The target is a density of 2.7 g/cm³ for LiF (rock salt), to within 0.2 g/cm³. The setting varied is share of Li replaced by Ag, and each run uses r2SCAN in VASP. Calculations are available only at the following settings: 0, 25, 50 and 100 %.

The search begins at 100 %, with a result of 7.1 g/cm³.

Too high a value at the very first setting, which lies at one end of the range, leaves settings on one side only. Of these, 25 % is tried next and gives 3.7 g/cm³.

Drawing a straight line through the two latest results puts the target near 3 %. At 0 %, the nearest setting, the result is 2.7 g/cm³.

With that, the result lies within the tolerance, and the search stops after three runs.